The question is at which pressure the effective electron mass of H4C4NO (C2/c) reaches 1.80 mₑ, within 0.03 mₑ. Calculations with HISS in the unnamed plane-wave code answer it. The crystal structures were relaxed with r2SCAN+D3(BJ) before these calculations. Runs are available only at 0, 1.5, 3 and 4.5 GPa.

Starting at 4.5 GPa, the calculation gives 1.20 mₑ. The starting setting was the most extreme one available. Its value fell short of the target. Settings on the far side do not exist, so the search moved the other way. With 3 GPa, the value is 1.30 mₑ. The last step went the right way but not far enough. The next run is at 1.5 GPa. It gives 1.46 mₑ. The value moved toward the target but fell short. So the next run goes further, to 0 GPa. It gives 1.81 mₑ. The target of 1.80 mₑ is reached within the tolerance. The search ends here after four runs. By interpolation, the setting for exactly 1.80 mₑ is about 0.04 GPa.